Screening crystals of four elements by band gap

This part of the data set looks for a crystal among 14 crystals of four elements whose band gap is 1.750 eV, to within 0.200 eV. Candidates are calculated one after the other with G0W0@PBE in VASP 6.6.1. The calculations start from crystal structures that had previously been relaxed with PBEsol.

The known mean atomic masses of the candidates are given in the table that follows.

```
candidate   structure  mean atomic mass (u)
Mg2Hg2Se3S       Fmm2                  89.8
Al2Ga4AsP5       Pmm2                  46.9
ZrHf2TiO8       P-42m                  52.0
Ba2SrSO6        Fm-3m                  49.0
AlGa2AsP2        P3m1                  50.5
BaCdPF         P4/nmm                  74.9
CdSiCS           P3m1                  46.1
ZrHf2SiO8       I-4m2                  50.4
Sr2AlSbO6       Fm-3m                  42.0
AlGaInSb3          Cm                  96.1
YGa2InN4         P3m1                  49.9
AlIn3AsP3        P3m1                  67.4
KLaTi2O6       P4/mmm                  37.0
Al2GaInN4       P-42m                  36.8
```

Among crystals of four elements, earlier results indicate that a higher mean atomic mass mostly goes with a smaller band gap, so the search was steered by the mean atomic mass of each candidate.

For KLaTi2O6, the first crystal tried, the result is 3.308 eV.

That result is too high, so the next candidate is a crystal with a higher mean atomic mass: ZrHf2TiO8, whose mean atomic mass is 52.0 u. It gives 5.379 eV.

The result for ZrHf2TiO8 moved away from the target, against the rule of thumb, which shows that the mean atomic mass is not all that matters. The search continues from here. To bring the value down, the search turns to Mg2Hg2Se3S, which has a higher mean atomic mass of 89.8 u. Its result is 1.359 eV.

Since the value lies below the target, the search moves to a lower mean atomic mass and takes BaCdPF (74.9 u), which yields 1.875 eV.

This crystal is therefore the one the search was looking for, found after four runs.